Which of 13 crystals that contain hydrogen has a density of 6.2 g/cm³, within 0.4 g/cm³? The density is calculated for one candidate at a time, with PBEsol+D3(BJ) in VASP 6.6.1. The candidates and their known mean atomic masses are listed below.

| candidate | structure | mean atomic mass (u) |
|---|---|---|
| Mo3Te6H | Cm | 105.45 |
| RbBH4 | F-43m | 16.72 |
| LuH2 | fluorite | 59.00 |
| NaHF2 | R-3m | 15.50 |
| MgH2 | fluorite | 8.77 |
| Ti2HC | R-3m | 27.19 |
| HfH3 | I4/mmm | 45.38 |
| GaHO2 | Pmn2_1 | 25.68 |
| LiH | rock salt | 3.97 |
| LaH3 | Fm-3m | 35.48 |
| PbHNO4 | P1 | 40.89 |
| HfH3 | Cu3Au type | 45.38 |
| VH | rock salt | 25.98 |

We choose candidates using a trend in earlier results for crystals that contain hydrogen. In these, the density is mostly higher when the mean atomic mass is higher. The first candidate is HfH3 (I4/mmm). Its density comes out at 11.4 g/cm³. Since the value is too high, we move to a lower mean atomic mass. The candidate is LiH (3.97 u), which gives 0.9 g/cm³. A linear estimate from the last two results gives a mean atomic mass of about 24.87 u. The closest remaining candidate is GaHO2, at 25.68 u. It gives 5.5 g/cm³. A straight line through the last two results puts the target at a mean atomic mass of about 28.98 u. Of the candidates left, Ti2HC comes nearest, with 27.19 u. It gives 4.8 g/cm³. For Ti2HC, the value moved away from the target. The rule of thumb fails here, and the mean atomic mass alone does not decide the result. The search continues. Since the value is too low, we move to a higher mean atomic mass. The candidate is LaH3 (35.48 u), which gives 5.9 g/cm³. This crystal meets the target. The search took five runs.